The minimum direct gap of crystals that contain iodine: a screening

Among 12 crystals that contain iodine, we look for one that reaches a minimum direct gap of 1.0 eV, within 0.1 eV, calculating each candidate with r2SCAN+rVV10 in VASP 6.6.1. Before these calculations, the crystal structures were relaxed with r2SCAN+D3(BJ). For every candidate, we already know the mean atomic mass, listed here:

```
candidate  structure  mean atomic mass (u)
BiI             C2/m                 167.9
PbI2       CdI2 type                 153.7
Be4I5Br3          P1                  75.9
HgI2          Cmc2_1                 151.5
BiTeI         P6_3mc                 154.5
ZrIN            Pmmn                  77.4
SbAsI3Cl3         P3                  85.5
SnPbI6            R3                 135.9
TaI2Cl2         Immm                 101.1
K2CdI2F2      P4/mmm                  68.9
PbI2          P6_3mc                 153.7
PbI2            P3m1                 153.7
```

Earlier results for crystals that contain iodine guide the search. In these crystals, the minimum direct gap is mostly smaller when the mean atomic mass is higher.

A first calculation for HgI2 yields 2.4 eV.

Too high, so we pick a crystal with a higher mean atomic mass, namely BiI at 167.9 u. It yields 1.0 eV.

With this result, the search has found the crystal it needs.